Among 10 crystals with the half-Heusler structure, one with a maximum atomic spin moment of 3.715 μB (tolerance 0.100 μB) is sought. Each candidate is calculated separately, PBEsol in GPAW 26.7.0.

Earlier calculations give the density of states near the Fermi level of each candidate:

```
candidate  DOS within 0.2 eV of the Fermi level (states/eV per atom)
VNiSi                                                           1.33
PtReSb                                                          1.49
MnCoPb                                                          0.97
TiTaSi                                                          1.08
MnPtAs                                                          0.27
CrNiSb                                                          0.65
AlCoPt                                                          1.30
NiCuPt                                                          1.47
TiCuPt                                                          1.32
MnIrSb                                                          0.42
```

In earlier results for crystals with the half-Heusler structure, density of states near the Fermi level and maximum atomic spin moment mostly move in opposite directions: a higher density of states near the Fermi level goes with a smaller maximum atomic spin moment. The next candidate is chosen on that basis. Run 1, TiTaSi: 1.014 μB. Too low. MnPtAs, whose density of states near the Fermi level is 0.27 states/eV per atom, is lower in density of states near the Fermi level and gives 3.648 μB. This crystal is the one that was looked for, and the search ends.